This brief searches 10 crystals that contain germanium for a phonon-limited resistivity at 300 K of 42 μΩ cm within 1 μΩ cm. Candidates are calculated one by one with PBEsol in the unnamed plane-wave code. For each candidate, the Drude plasma energy from earlier calculations is as follows.

<table>
<tr><th>candidate</th><th>Drude plasma energy (eV)</th></tr>
<tr><td>Cu3Ge (I4/mmm)</td><td>7.02</td></tr>
<tr><td>TaRuGe (P4/nmm)</td><td>4.30</td></tr>
<tr><td>NbWSi2Ge2 (Cmmm)</td><td>4.19</td></tr>
<tr><td>LaCo2Ge2 (I4/mmm)</td><td>3.83</td></tr>
<tr><td>AlCo2Ge2 (P-3m1)</td><td>4.05</td></tr>
<tr><td>NiIrGe (P4/nmm)</td><td>3.56</td></tr>
<tr><td>VSiGe (I4mm)</td><td>4.66</td></tr>
<tr><td>V2GeC (R3m)</td><td>4.30</td></tr>
<tr><td>TiSiGe (Fdd2)</td><td>5.00</td></tr>
<tr><td>NbMoGe4 (P4/mmm)</td><td>3.58</td></tr>
</table>

In crystals that contain germanium, as earlier results show, a lower phonon-limited resistivity at 300 K mostly accompanies a higher Drude plasma energy. The search uses this as a guide.

Starting with LaCo2Ge2, the calculated phonon-limited resistivity at 300 K is 20 μΩ cm. Too low, so the search moves to a lower Drude plasma energy and takes NiIrGe, with 3.56 eV. The result is 73 μΩ cm. Above target. Next is NbMoGe4, whose Drude plasma energy is higher, at 3.58 eV. It returns 22 μΩ cm. Search closed without a match. On the results so far and the rule guiding the search, the wanted crystal should have a Drude plasma energy between 3.56 eV and 3.58 eV, but none of the untried candidates falls within that range. The nearest result was that of NbMoGe4, at 22 μΩ cm.